**Finding a target Fermi velocity among crystals that contain tin**

The question is which of these 9 crystals that contain tin has a Fermi velocity of 6.12 ×10⁵ m/s, within 0.20 ×10⁵ m/s. The Fermi velocity is calculated with r2SCAN in the unnamed code, one candidate at a time.

The volume per atom of each candidate is already known from earlier calculations:

| candidate | volume per atom (Å³) |
|---|---|
| ScPd2Sn (Heusler) | 17.5 |
| TiPd2Sn (Heusler) | 16.5 |
| RhSn2 (fluorite) | 21.3 |
| NiSn (NiAs type) | 17.0 |
| PtSn (NiAs type) | 20.3 |
| LuPd2Sn (Heusler) | 18.5 |
| AuSn (NiAs type) | 23.0 |
| Sn2C (antifluorite) | 21.0 |
| PdSn2 (fluorite) | 22.7 |

The choice follows a trend seen in earlier results for crystals that contain tin: those with a larger volume per atom mostly have a higher Fermi velocity as well.

The search begins with TiPd2Sn, which gives 3.71 ×10⁵ m/s.

To bring the value up, the next candidate has a larger volume per atom: LuPd2Sn (18.5 Å³). The result is 6.13 ×10⁵ m/s.

LuPd2Sn meets the target of 6.12 ×10⁵ m/s with 6.13 ×10⁵ m/s, after two runs.